**On the pressure at which LiO (P6_3/mmc) attains a prescribed band gap**

Calculations with VASP, using HSEsol, are employed to determine the pressure at which the band gap of LiO (P6_3/mmc) equals 4.419 eV to within 0.006 eV. Before these calculations, the structures were relaxed using PBEsol. Calculations are, however, available only at 0, 1.5, 3, 4.5 and 6 GPa, so the answer must be drawn from these settings alone.

A first calculation at 0 GPa produces 4.345 eV. 3 GPa is taken next, because the first run, made at the outermost setting, returned a value that was too low and so left only one direction open. The value at 3 GPa is 4.415 eV. This agrees with the target of 4.419 eV to within the tolerance, and the search ends after two runs.